The aim is to find the thickness of a film with (10-10) faces at which V2C (CdI2 type) has a density of states near the Fermi level of 0.99 states/eV per atom, within 0.03 states/eV per atom. The runs use PBE in SIESTA. Structure relaxation was done earlier, with PBEsol. Runs can be made at 5, 7.5, 9.9 and 12.4 Å only.

The search starts at 9.9 Å. This gives 0.83 states/eV per atom.

This is too low. One run does not show which way to go. A second run is made at 7.5 Å. It gives 1.01 states/eV per atom. The result lies within the tolerance. No further runs were needed.